Identification of a crystal with a specified surface energy among films that contain indium

The task was to find which of 11 films that contain indium has a surface energy of 0.669 J/m², within 0.050 J/m². The surface energy was calculated for one candidate at a time with LDA in CP2K 2026.2. Previously calculated mean nearest-neighbour distances of the candidates are listed below.

```
candidate        crystal structure   film  mean nearest-neighbour distance (Å)
AlIn2P3(010)                    Cc  7.0 Å                                2.384
InAs(110)              zinc blende  6.5 Å                                2.614
Al2InSbAs2(100)               Imm2  6.3 Å                                2.505
GaInSb2(11-20)                P3m1  4.5 Å                                2.623
AlGaInN3(001)                 P2_1  9.8 Å                                1.886
Al2In2BAs5(010)                 Cm  4.0 Å                                2.270
GaIn2N3(100)                Cmc2_1  5.2 Å                                1.993
ScInN2(001)               I4_1/amd  4.5 Å                                2.172
In3SbAsP(100)                 Imm2  6.5 Å                                2.611
In2IBr(010)                   Amm2  4.6 Å                                2.992
InN(110)               zinc blende  5.4 Å                                2.079
```

Previous results for films that contain indium had shown that a larger mean nearest-neighbour distance was mostly accompanied by a lower surface energy, and the next pick was based on this. The first candidate was AlIn2P3(010), with a surface energy of 0.763 J/m². To bring the value down, a larger mean nearest-neighbour distance was needed. Al2InSbAs2(100), at 2.505 Å, was calculated and returned 0.761 J/m². With the result too high, the search moved to a larger mean nearest-neighbour distance: In3SbAsP(100) (2.611 Å), which gave 0.647 J/m². The requirement was met, and no further crystals were examined.